The question is which pressure brings the elastic constant C11 of CsF (rock salt) to 77 GPa within 2 GPa. It is answered by runs with PBEsol in VASP. Results can be obtained at 0, 1, 2 and 3 GPa only.

The search starts at 0 GPa. The result is 50 GPa. The first run used an end setting. Its result is too low. So the remaining candidates all lie on one side. The run at 1 GPa comes next. It yields 62 GPa. Joined by a straight line, the last two runs reach the target at about 2.2 GPa. So the next run is at 2 GPa, the nearest setting available. It gives 72 GPa. The last step went the right way, but not far enough. The next run goes further, to 3 GPa. It gives 83 GPa. The results for 2 GPa and 3 GPa lie on either side of 77 GPa. These are neighbouring settings. Neither falls within the tolerance. The closer result comes from 2 GPa: 72 GPa. A straight line between them would reach 77 GPa near 2.5 GPa.